The question here is what biaxial strain in the (10-10) plane brings the minimum direct gap of AlAs (wurtzite) to 2.24 eV, within 0.02 eV. Runs with r2SCAN in GPAW are used to find it. Within this data set, results can only be looked up at 0, +1.2, +2.4 and +3.6 %.

A first run is made at 0 %. It gives 2.28 eV. The first run used a setting at one end of the available range, and its value came out too high. Only settings on one side of it remain, so the next run uses +1.2 %. It gives 2.23 eV. Since this falls within the tolerance, the search is complete.